## Finding the share of Ca replaced by Ba that gives CaF2 (fluorite) a chosen lattice parameter a

At which share of Ca replaced by Ba does the lattice parameter a of CaF2 (fluorite) reach 5.731 Å, within 0.010 Å? Calculations with PET-OMat-S in UPET 0.3.1 answer this. The search is limited to the settings 0, 6.25, 12.5 and 25 %, since runs are possible there and nowhere else.

At 0 %, the first value is 5.517 Å. The first result, from a setting at the edge of the range, falls short of the target. What is left lies on one side of that setting. The run with 12.5 % follows, and its result is 5.621 Å. By a linear estimate from the last two runs, the target lies at about 25.7 %. The next run uses the nearest setting, 25 %, and gives 5.724 Å. The target is met at 25 %, where the value is 5.724 Å. The search needed three runs.